**Searching crystals that contain titanium for a chosen maximum zone-centre phonon frequency without LO shift**

To find which of 13 crystals that contain titanium reached a maximum zone-centre phonon frequency without LO shift of 555.5 cm⁻¹, within 20.0 cm⁻¹, candidates were calculated singly with PBEsol in VASP. The mean nearest-neighbour distance of the candidates had been calculated before, and the values appear in the table below.

| candidate | structure | mean nearest-neighbour distance (Å) |
|---|---|---|
| TiTaRu2 | P4/mmm | 2.66 |
| ZrHf2TiSe8 | P-42m | 2.58 |
| SrZrTiPbO6 | F-43m | 2.14 |
| Hf2TiSi3 | P-3m1 | 2.58 |
| SrTi2PbO6 | Imm2 | 2.02 |
| TiSnPb2O6 | R3m | 2.07 |
| TiMoP2 | Imm2 | 2.44 |
| TiSnO3 | P2_1/m | 1.90 |
| Ti3Pt | Pm-3n | 2.56 |
| Hf3TiO8 | Amm2 | 2.00 |
| TiAlCuW | F-43m | 2.66 |
| TiTa2 | P-3m1 | 2.79 |
| TiZnCu2 | Heusler | 2.56 |

Previous calculations on crystals that contain titanium had shown a tendency for the maximum zone-centre phonon frequency without LO shift to be lower when the mean nearest-neighbour distance was larger. That tendency guided which candidate came next.

The first candidate was TiZnCu2, with a maximum zone-centre phonon frequency without LO shift of 262.2 cm⁻¹. With the result too low, the next pick was SrZrTiPbO6, whose mean nearest-neighbour distance was smaller at 2.14 Å. It gave 832.3 cm⁻¹. According to a linear estimate, the target corresponded to a mean nearest-neighbour distance of about 2.34 Å. The best match left was TiMoP2, at 2.44 Å, giving 423.3 cm⁻¹. Here the trail went cold. The wanted crystal, going by the results and the rule that had shaped the search, needed a mean nearest-neighbour distance between 2.14 Å and 2.44 Å. Every candidate still waiting to be tried fell outside those bounds. Of all the crystals computed, TiMoP2's value of 423.3 cm⁻¹ had been the closest.